## The uniaxial stress of CsLuC2O6 (C2/c) as a function of strain along [100] under uniaxial stress

The question is this. At which strain along [100] under uniaxial stress does the uniaxial stress of CsLuC2O6 (C2/c) reach -0.3 GPa, within 0.1 GPa? We answer it with calculations using PET-OMat-S in UPET. The available settings are limited to -2, -1, +1 and +2 %. Other settings cannot be computed.

We start at -2 %. The result is -0.7 GPa.

Here the result is too low. Since more stretching needs more tensile stress, we can tell where to look rather than guess. The next run uses +1 %, and it yields 0.3 GPa.

Drawing a straight line through the last two results, we expect the target near -0.8 %. We run at -1 %, the closest setting available, and obtain -0.3 GPa.

This meets the target of -0.3 GPa within the tolerance. The search took three runs.